At which biaxial strain in the (010) plane does the strain normal to the plane of SnSiO4 (Cmmm) come to 0.28 %, to within 0.03 %? This is answered here by PW91 calculations using SIESTA. Only the settings -1.5, -0.75, +0.75 and +1.5 % can be used for runs.

The first run, at +1.5 %, gives -0.25 %. The current value being too low, the next setting is taken on the side indicated by the fact that a crystal that is stretched in a plane usually gets thinner across it. At -0.75 %, 0.13 % is found. A straight line through the last two runs reaches the target at about -1.64 %. The nearest available setting, -1.5 %, gives 0.26 %. The result agrees with the target, 0.28 %, to within the tolerance. The search is therefore stopped.